We look among 10 crystals that contain indium for one with an effective hole mass of 0.287 mₑ, within 0.008 mₑ. The effective hole mass is calculated for one candidate at a time, with r2SCAN in GPAW 26.7.0. The structures come from an earlier relaxation with PBE+D3(BJ).

For each candidate, the band gap is known from earlier calculations. The values are as follows.

| candidate | structure | band gap (eV) |
|---|---|---|
| GaInSe2 | Cm | 0.81 |
| Ga4In4Se7S | P3m1 | 0.89 |
| Ga3InSe4 | P3m1 | 1.07 |
| GaInS2 | P6_3mc | 1.41 |
| Ga2In2Se3S | P3m1 | 1.01 |
| LiInBr4 | Cmmm | 2.01 |
| Ga3InS4 | P3m1 | 1.68 |
| InTe | R3m | 0.54 |
| GaInS2 | P-6m2 | 1.45 |
| In4SeS3 | P3m1 | 1.06 |

This trend holds for crystals that contain indium in earlier results: a larger band gap mostly means a larger effective hole mass. It guides the next choice.

The search begins with GaInSe2, which gives 0.213 mₑ. Since this is too low, a crystal with a larger band gap is taken next: Ga4In4Se7S, with a band gap of 0.89 eV, which gives 0.241 mₑ. Since the value is too low, we try In4SeS3. Its band gap of 1.06 eV is larger. The result is 0.290 mₑ. The tolerance is met. The search is complete after three runs.